# The strain along [100] under uniaxial stress at which AlGaCu2Se4 (I-4) reaches a target mean nearest-neighbour distance

At which strain along [100] under uniaxial stress does AlGaCu2Se4 (I-4) have a mean nearest-neighbour distance of 2.3977 Å, within 0.0005 Å? We answer this question with PET-OMAD-S calculations in UPET 0.3.1. Our runs are limited to the settings -1.5, 0, +1.5 and +3 %.

We start at 0 % and obtain 2.3951 Å.

The current value is too low, and stretching a crystal usually moves its atoms apart. The next setting is therefore +1.5 %. It returns 2.3979 Å.

The run at +1.5 % gives 2.3979 Å and so meets the target. In all, we make two runs.